I wanted to find the isotropic strain at which ZrSi2 (Cmcm) has a shortest interatomic distance of 2.392 Å (tolerance 0.010 Å), so I ran the unnamed code with PBE at several settings. Runs are possible only at -3.06, 0, +3.81 and +5.99 %.

I began with 0 %, which gave 2.420 Å.

The last result was too high, and since stretching the lattice lengthens the bonds, -3.06 % was the sensible next setting. That run gave 2.371 Å.

I ended without a setting that works. -3.06 % and 0 % are adjacent settings whose results bracket 2.392 Å, yet both miss the tolerance. -3.06 % comes closest at 2.371 Å, and interpolating linearly puts the target near -1.7 %.